At which strain along [110] under uniaxial stress does the transverse strain of Ga4SbAs3 (P-43m) reach −0.404 %, within 0.070 %? PET-OMAD-S calculations in UPET 0.3.1 are used to find out. No settings other than -3, -1.5, +1.5 and +3 % can be run.

At −1.5 %, the first calculation yields 0.358 %. Because a crystal that is stretched in one direction usually shrinks across it, a value that is too high points to +3 % as the next setting. That run gives −0.752 %. By a linear estimate, the target lies at about +1.6 %. The next run uses +1.5 %, the nearest available, and gives −0.369 %. The tolerance is met, and the search concludes.